The aim was to find the biaxial strain in the (100) plane at which the volume per atom of ZnCdO2 (P4/mmm) reached 11.616 Å³, within 0.020 Å³. This was determined by calculations with PBEsol in the unnamed code. Calculations could be carried out only at 0, +1.2, +2.4 and +3.6 %.

The run at +2.4 % came first and gave 11.768 Å³. The value so far was too high. Since stretching a crystal usually gives it more volume, the next run used +1.2 %, which gave 11.626 Å³. This lay within the tolerance, and no further settings were tried.